## Finding the strain along [11-20] under uniaxial stress that gives BN (P6_3/mmc) a chosen band gap

For BN (P6_3/mmc) we are looking for the strain along [11-20] under uniaxial stress that gives a band gap of 4.861 eV, with a tolerance of 0.006 eV. The calculations use HSE06@PBE in GPAW 26.7.0. We took the structures as relaxed with rev-vdW-DF2 and did not relax them again. The list of possible settings is short: -2, -1, 0, +1 and +2 %. Nothing outside that list can be run.

Starting at 0 %, we get 4.838 eV. The value is below the target, and one point doesn't show us the direction. A second run at -2 % gives 4.878 eV. A straight line through the last two runs reaches the target at about -1.1 %. The nearest setting we can use is -1 %, and it gives 4.859 eV. That falls within the tolerance, so we are done.